The biaxial strain in the (001) plane at which PbBr2 (Cmce) reaches a target strain normal to the plane

The task: find the biaxial strain in the (001) plane at which PbBr2 (Cmce) has a strain normal to the plane of 1.07 %, to within 0.10 %. We compute with rev-vdW-DF2 in VASP 6.6.1. Runs are possible at -1, -0.5, +0.5 and +1 %, and at no other setting.

The first run, at +0.5 %, gives -0.55 %. The current result is too low. We use the fact that a crystal that is stretched in a plane usually gets thinner across it and choose -0.5 % as the next setting. This run gives 0.52 %.

Through the last two results, a straight line hits the target near -1.01 %. At -1 %, the nearest setting we can use, we get 1.04 %. We accept this result, since it falls within the tolerance around the target 1.07 %. The search ends after three runs.